My goal was a volume per atom of 15.99 Å³ for CeIr5 (P6/mmm), within 0.05 Å³, by adjusting the pressure. I did the calculations in the unnamed plane-wave code at the PBEsol level. Any run I do has to be at one of 0, 5, 10, 15 and 20 GPa, as no other settings are possible.

I began with 15 GPa, which gave 16.22 Å³. The last result was too high, and since pressure lowers the volume per atom, 20 GPa was the sensible next setting. That run gave 15.98 Å³. This meets the target of 15.99 Å³ within the tolerance, and I ended the search after two runs.